Task: among 10 elemental crystals, find one with a density of states near the Fermi level of 0.146 states/eV per atom (tolerance 0.020 states/eV per atom). Method: r2SCAN+D3(BJ), in VASP, one candidate per run.

Volume per atom of the candidates, from earlier calculations:

\begin{tabular}{lrr}
\hline
candidate & structure & volume per atom (Å³) \\
\hline
Pb & bcc & 30.2 \\
Ca & bcc & 42.5 \\
P & R-3m & 15.4 \\
Br & I4/mmm & 28.5 \\
Sb & fcc & 26.5 \\
Al & fcc & 15.6 \\
Al & P6\_3/mmc & 15.6 \\
Ag & P6\_3/mmc & 16.9 \\
Sb & bcc & 26.2 \\
Bi & Pm-3m & 33.9 \\
\hline
\end{tabular}

Trend for elemental crystals from earlier results: larger volume per atom, mostly higher density of states near the Fermi level. The candidates are chosen accordingly.

1. Starting with Br, the density of states near the Fermi level comes out as 0.419 states/eV per atom.
2. Above the target, so the choice moves to a smaller volume per atom. Ag (16.9 Å³) gives 0.262 states/eV per atom.
3. The result exceeds the target. Next: P, whose volume per atom is smaller (15.4 Å³). Result: 0.150 states/eV per atom.

P meets the target with 0.150 states/eV per atom, after three runs.